The aim is to find the biaxial strain in the (0001) plane at which GaIn4Bi5 (R3m) has a volume per atom of 37.3 Å³, to within 0.1 Å³. Each trial setting is calculated with PET-MAD-S 1.6 using UPET 0.3.1. Runs are available at 0, +0.75, +1.5 and +2.25 % and at no other settings.

A first calculation at +2.25 % returns 38.4 Å³.

The value obtained so far is too high. Since stretching a crystal usually gives it more volume, the next run uses +1.5 %, which gives 38.0 Å³.

Fitting a straight line through the last two runs, we expect the target near +0.19 %. The closest setting available is 0 %, and there the result is 37.1 Å³.

The target is bracketed by the runs at 0 % and +1.5 %. A run at +0.75 %, in between, gives 37.6 Å³.

No setting reaches the target of 37.3 Å³. It lies between the results for the neighbouring settings 0 % and +0.75 %, but neither is within the tolerance. The closest is 0 %, with 37.1 Å³. A straight line between the two results would reach the target at about +0.30 %.